## Finding the right minimum direct gap among crystals that contain magnesium

Among 11 crystals that contain magnesium, one was sought with a minimum direct gap of 3.572 eV, within 0.200 eV. The revPBE calculations, run in FLEUR, took one candidate at a time. The atomic positions and cells came from an earlier relaxation with PBEsol. Before the search, the mean atomic mass was on hand for all candidates:

```
candidate  structure  mean atomic mass (u)
MgH2          rutile                     9
Mg4ZrN4        P-43m                    27
Mg2SiO4       spinel                    20
MgHgS2         P-4m2                    72
MgCdSeS          R3m                    62
MgF2          rutile                    21
MgO        rock salt                    20
Sr2MgMoO6       I4/m                    39
MgFePbH6       F-43m                    33
Mg3ZnO4         Cmmm                    25
Mg2ZrHfO6      Fm-3m                    41
```

This rule held for crystals that contain magnesium in earlier results: those with a higher mean atomic mass mostly had a smaller minimum direct gap. It shaped the order of the search. MgO was calculated first. Its minimum direct gap came to 4.832 eV. Too high, and the search moved to a higher mean atomic mass, choosing MgFePbH6 (33 u), which gave 0.753 eV. Joining the last two results with a straight line suggested a mean atomic mass near 24 u. Mg3ZnO4, at 25 u, was the nearest remaining choice and gave 3.517 eV. That was close enough to 3.572 eV, so this crystal was the one the search had been looking for. It took three runs.